We want to find, among 13 crystals that contain niobium, one whose formation energy is −0.4440 eV/atom to within 0.1000 eV/atom. Each candidate is calculated in turn with PBE in VASP.

Each candidate's mean atomic mass is known in advance, as shown in the following table.

```
candidate	structure	mean atomic mass (u)
TaNbAl6	C2/m	54.47
TiNbSe4	P-4m2	76.11
Ca2NbAlS6	R3	39.24
YNbInC	P6_3mc	77.16
Ta3Nb3C2N4	Cm	75.13
TaNbC2	R3m	74.47
Nb6Zn15Fe8	Fm-3m	68.44
Li2TaNbO6	R3	38.37
NbW7	C2/m	172.47
NbAlO4	Imm2	30.65
TiNb	R-3m	70.39
Sc2TaNbAgAu	Cm	111.43
TaNbAl2Pb4O12	I4/mmm	67.43
```

The choice is guided by a pattern seen in earlier results for crystals that contain niobium: a higher mean atomic mass mostly comes with a higher formation energy.

Starting with TaNbAl2Pb4O12, the formation energy is −2.1797 eV/atom.

Below target. A candidate with a higher mean atomic mass is taken: NbW7, mean atomic mass = 172.47 u, giving −0.0399 eV/atom.

That is too high, so a crystal with a lower mean atomic mass is next: Sc2TaNbAgAu, whose mean atomic mass is 111.43 u. It gives −0.0944 eV/atom.

The target lies below this value. The next crystal should have a lower mean atomic mass, and YNbInC, at 77.16 u, is chosen. Its result is −0.4598 eV/atom.

This crystal therefore fulfils the search, which ends after four runs.